# The mean nearest-neighbour distance of MgHgS2 (P3m1) as a function of strain along [0001] under uniaxial stress

I now ask what strain along [0001] under uniaxial stress brings the mean nearest-neighbour distance of MgHgS2 (P3m1) to 2.4989 Å, allowing a tolerance of 0.0008 Å. To find out, I carried out a series of PBE calculations in VASP. The available data are limited to the settings -2, -1, 0, +1 and +2 %.

The run at 0 %, with which I began, gives 2.5054 Å. The search has so far produced a value that is too high. As stretching a crystal usually moves its atoms apart, the setting to try next is −1 %. Its result is 2.5007 Å. That step was in the right direction but too short. The next run, further on at −2 %, gives 2.4966 Å. The closest I can get is −1 %, which gives 2.5007 Å. The target of 2.4989 Å lies between the results for −2 % and −1 %, neighbouring settings with no other available setting between them, and neither is within the tolerance. Joining the two results by a straight line, I find the target at about −1.4 %.